Here the task is to find, among 14 crystals of three elements, a crystal with an effective electron mass of 0.542 mₑ, within 0.020 mₑ. The effective electron mass is calculated in VASP with r2SCAN, candidate by candidate.

Previous calculations provide the band gap for all candidates.

| candidate | band gap (eV) |
|---|---|
| ScAgO2 (R-3m) | 2.517 |
| Si3CO8 (P1) | 6.616 |
| NaCuI2 (R-3m) | 1.914 |
| CaGa2Te4 (Cccm) | 0.617 |
| HfSnO4 (P4/mmm) | 1.453 |
| Al4As3P (P-43m) | 1.691 |
| Zn5Te4Se (Imm2) | 1.578 |
| Ga2GeS (I-42d) | 1.148 |
| CdPbTe2 (R3m) | 1.180 |
| ZrSi3O8 (C2/m) | 3.630 |
| SnSiO4 (P4_122) | 3.374 |
| AlIn6As7 (Cm) | 0.370 |
| SnSiO4 (Pmma) | 3.058 |
| Tl2SeBr6 (Fm-3m) | 1.863 |

The choice of candidates rests on earlier results for crystals of three elements: in these, a larger band gap usually comes with a larger effective electron mass.

The calculation for the first candidate, HfSnO4, yields 0.262 mₑ.

This is too low, so a crystal with a larger band gap comes next: SnSiO4 (Pmma), with a band gap of 3.058 eV. It gives 0.547 mₑ.

This crystal meets the target, and the search ends after two runs.